The question here is at which pressure the mean nearest-neighbour distance of CoMo2 (fluorite) reaches 2.4343 Å, within 0.0010 Å. I answer it with calculations using LDA in VASP. Runs are possible only at the following settings: 0, 1.5, 3 and 6 GPa.

Starting at 0 GPa, the calculation gives 2.4393 Å. So far the result is too high. It is known that pressure usually brings the atoms closer together. That points to 3 GPa as the next setting, and it gives 2.4295 Å. From the last two runs, a linear estimate gives 1.5 GPa. The closest setting available is 1.5 GPa, and it gives 2.4343 Å. This meets the target of 2.4343 Å within the tolerance, which ends the search.